Search over biaxial strain in the (001) plane for a target minimum direct gap of Mg2SiO4 (spinel)

Task: find the biaxial strain in the (001) plane at which Mg2SiO4 (spinel) has a minimum direct gap of 5.692 eV (tolerance 0.030 eV). Calculations are run with r2SCAN in VASP. Prior to these calculations, all structures had been relaxed with PBEsol. Calculations can be carried out at -1.6, -0.8, 0, +0.8 and +1.6 % and at no other settings.

The first run is made at 0 %. Result: 5.876 eV. Above target. To learn the direction, +1.6 % is tried next: 5.622 eV. The last two runs, joined by a straight line, put the target near +1.16 %. At +0.8 %, the nearest available setting, 5.750 eV is obtained. The results for the neighbouring settings +0.8 % and +1.6 % enclose the target of 5.692 eV, but neither lies within the tolerance, so no suitable setting was found. The nearer of the two is +0.8 %, which gave 5.750 eV. Interpolating linearly, the target is reached at about +1.16 %.